## Adjusting pressure to reach a chosen mean nearest-neighbour distance for CaBiI (Fmmm)

Aim: find the pressure at which CaBiI (Fmmm) has a mean nearest-neighbour distance of 3.125 Å, within 0.004 Å. The runs use PBE in VASP 6.6.1. We can run at 0, 2, 4 and 6 GPa and at no other settings.

We begin at 6 GPa, which gives 3.069 Å.

Because pressure usually brings the atoms closer together, and the current value is too low, 4 GPa is the setting to try next. It gives 3.095 Å.

Drawing a straight line through the last two points puts the target near 1.7 GPa. We run the nearest available setting, 2 GPa, and get 3.123 Å.

This meets the target of 3.125 Å to within the tolerance, and the search ends.